Calculations with PBE in Quantum ESPRESSO were made to find at which biaxial strain in the (0001) plane the density of Ti2BrN (P-6m2) would come to 5.559 g/cm³, with a tolerance of 0.020 g/cm³. No settings other than -2, -1, 0, +1 and +2 % could be used for the runs.

A first run was made at 0 %. It gave 5.712 g/cm³. Because stretching a crystal usually lowers its density, and the value up to this point was too high, +1 % was taken as the next setting. It yielded 5.619 g/cm³.

A straight line through the last two runs reached the target at about +1.6 %. The nearest available setting was +2 %, which gave 5.526 g/cm³. The search ended without success. Between the neighbouring settings +1 % and +2 % the result crossed the target of 5.559 g/cm³, but both values lay outside the tolerance. The nearer of the two was +2 %, at 5.526 g/cm³, and a straight line between them gave about +1.6 % for the target.